Question: at which biaxial strain in the (11-20) plane does the mean nearest-neighbour distance of Hf2S (P6_3/mmc) reach 2.620 Å, within 0.002 Å? Calculations with PBE in GPAW answer it. Runs are available only at -0.75, 0, +0.75 and +1.5 %.

The first run is at 0 %. It gives 2.633 Å. So far the value is too high. The search moves to -0.75 % because stretching a crystal usually moves its atoms apart. Result: 2.620 Å. That is close enough to 2.620 Å. Search done after two runs.